# Dependence of the change in volume per atom of InAlSb2 (R3m) on pressure

For InAlSb2 (R3m), the pressure is varied until the change in volume per atom is within 0.100 % of -3.131 %. All runs use MACE-MPA-0 in MACE. Calculations are available only at 0.5, 1, 1.5 and 2 GPa.

The search starts at 2 GPa, which gives -4.011 %.

After the first run, at a boundary setting, the value fell short of the target. The search continues on the one remaining side with 1 GPa, which yields -2.117 %.

The last two runs, joined by a straight line, give an estimate of 1.54 GPa. At 1.5 GPa, the nearest setting available, the result is -3.091 %.

That lies within the tolerance, so no further runs are made.